Biaxial strain in the (10-10) plane and the mean nearest-neighbour distance of Mg2AsI (P3m1): locating a target value

Exercise: at which biaxial strain in the (10-10) plane does the mean nearest-neighbour distance of Mg2AsI (P3m1) reach 2.655 Å, within 0.002 Å? We answer this with calculations using PBEsol in GPAW. The runs can be done at -2.25, -1.5, -0.75 and 0 %. No other settings are possible.

The first run is at -0.75 %. It gives 2.681 Å. The value so far is too high. We know that stretching a crystal usually moves its atoms apart. So the next setting is -1.5 %, on the side this points to. It gives 2.668 Å. By a linear estimate, the target is reached at about -2.25 %. We take -2.25 %, the nearest setting. The run gives 2.656 Å. The result lies within the tolerance. We are done after three runs.